The search covers 11 beryllium vacancies, looking for a defect formation energy of 9.32 eV with a tolerance of 0.30 eV. Each candidate is calculated separately with PBE in VASP. Earlier calculations provide the maximum shift of a host atom of all candidates, as summarized below.

| candidate | crystal structure | defect | max. shift of a host atom (Å) |
|---|---|---|---|
| BeO | wurtzite | Be vacancy, +2.4% biaxial strain in the (0001) plane, cell of 35 atoms | 0.2 |
| CsBe2BO3F2 | R32 | Be vacancy, cell of 35 atoms | 0.4 |
| KBe2BO3F2 | R32 | Be vacancy, cell of 35 atoms | 0.4 |
| K2Be2AsP | P-6m2 | Be vacancy (next to 3 P), cell of 23 atoms | 0.2 |
| TiBe12 | I4/mmm | Be vacancy (14-fold site), cell of 51 atoms | 0.1 |
| BeCdSi2P4 | I-4 | Be vacancy, cell of 31 atoms | 0.1 |
| TiBeB | P-6m2 | Be vacancy, cell of 23 atoms | 0.1 |
| HfBe5 | P6/mmm | Be vacancy (8-fold site), cell of 53 atoms | 0.1 |
| Be4CdSe4S | Imm2 | Be vacancy (next to 4 Se), cell of 29 atoms | 0.2 |
| BeSO4 | I-4 | Be vacancy, cell of 29 atoms | 0.3 |
| MgBe3O4 | Cm | Be vacancy (site 3 of 3), cell of 31 atoms | 0.3 |

For beryllium vacancies, earlier results link a larger maximum shift of a host atom with a higher defect formation energy in most cases, which indicates where to look next.

The Be vacancy in BeCdSi2P4 comes first and gives 2.91 eV. The value is too low, which points to a larger maximum shift of a host atom. The next candidate, the Be vacancy in BeSO4 at 0.3 Å, gives 9.13 eV. This crystal meets the target of 9.32 eV, so the search ends after two runs.